The task is to find which of 9 crystals of four elements has a formation energy of -0.2639 eV/atom, within 0.0600 eV/atom. We calculate the formation energy one candidate at a time with PBE in VASP.

Earlier calculations supply the mean nearest-neighbour distance for every candidate. The table collects these values.

| candidate | structure | mean nearest-neighbour distance (Å) |
|---|---|---|
| Ca9GeSn2O3 | P-3m1 | 2.6034 |
| HfTiSn2O6 | Fm-3m | 2.1554 |
| MgZnSnO4 | Pmma | 2.0186 |
| LaCeTa2S2 | P4mm | 2.7645 |
| Mn2ZnCdTe4 | Pm | 2.7311 |
| Na2CoSiO4 | C2/m | 1.9852 |
| Mn2In8CuAg | P422 | 2.8300 |
| NbVTl6O8 | Amm2 | 2.0931 |
| Y4AlPd4Bi | P4/m | 2.8493 |

Among crystals of four elements, those with a larger mean nearest-neighbour distance mostly have a higher formation energy, according to earlier results. We use this to choose the next candidate.

Starting with Mn2In8CuAg, we obtain 0.0483 eV/atom.

Above target. Next comes Mn2ZnCdTe4, with a smaller mean nearest-neighbour distance (2.7311 Å), and the result is -0.2681 eV/atom.

The result lies within the tolerance, so this is the crystal we look for, found after two runs.